At what biaxial strain in the (110) plane does the strain normal to the plane of CoO (rock salt) come to 1.7 %, within 0.4 %? This is settled by calculations with PBEsol in VASP. Calculations are available only at -1.6, -0.8, +0.8 and +1.6 %.

The search starts at +0.8 %, which gives -2.0 %.
The value so far is too low. Since a crystal that is stretched in a plane usually gets thinner across it, the next setting is -1.6 %, which gives 3.5 %.
Drawn through the last two runs, a straight line meets the target at about -0.81 %. The next run is at -0.8 %, the nearest setting, and gives 2.0 %.
This lies within the tolerance, and the search ends after three runs.